For TiTaSi4 (P2_1/m), the biaxial strain in the (001) plane is sought at which the strain normal to the plane equals −0.388 % to within 0.090 %. The strain normal to the plane is calculated with PET-OMAD-S using UPET. Only the settings -1, -0.5, +0.5 and +1 % were available for the calculations.

The series began at −1 %, with a result of 0.895 %. Given that a crystal that is stretched in a plane usually gets thinner across it, a value that is too high indicates on which side the next setting should lie. Accordingly, +0.5 % was chosen and gave −0.449 %. The result agrees with the target of −0.388 % within the tolerance, so no further runs are needed. The search took two runs. For a result of exactly −0.388 %, interpolation between the runs indicates about +0.432 %.